**Matching a desired band gap within a set of crystals of space group R-3**

Which of 11 crystals of space group R-3 reaches a band gap of 2.9 eV, within 0.2 eV? To answer this, I computed the band gap of one candidate at a time with PBE in GPAW 26.7.0. The crystal structures were relaxed beforehand with PBEsol.

For all candidates the mean atomic mass is available beforehand. I list it in the following table.

\begin{tabular}{lr}
\hline
candidate & mean atomic mass (u) \\
\hline
ZnSiO3 & 28.3 \\
GaBiO3 & 65.3 \\
AgAsS2 & 61.7 \\
LiAsO3 & 26.0 \\
ScInF6 & 34.2 \\
LiAsF6 & 24.5 \\
LiBiF6 & 41.2 \\
CuSnF6 & 37.0 \\
Li8HfO6 & 22.0 \\
LiNbS3 & 39.2 \\
Hf3GeO8 & 61.3 \\
\hline
\end{tabular}

I chose candidates using a trend seen in earlier results for crystals of space group R-3: those with a higher mean atomic mass mostly have a smaller band gap.

My first calculation was for LiAsO3, giving 3.7 eV.

This is too high, so I turned to a crystal with a higher mean atomic mass: ScInF6, whose mean atomic mass is 34.2 u. It gave 5.9 eV.

With ScInF6, the value went the wrong way, despite the rule of thumb. I conclude that the mean atomic mass is not all that counts, and I continued with the remaining candidates. Since the result is above the target, the next candidate was Hf3GeO8, with a higher mean atomic mass of 61.3 u. This gave 3.6 eV.

Since the result is above the target, the next candidate was GaBiO3, with a higher mean atomic mass of 65.3 u. This gave 3.0 eV.

At 3.0 eV, the 2.9 eV target is met by GaBiO3. In all, the search required four runs.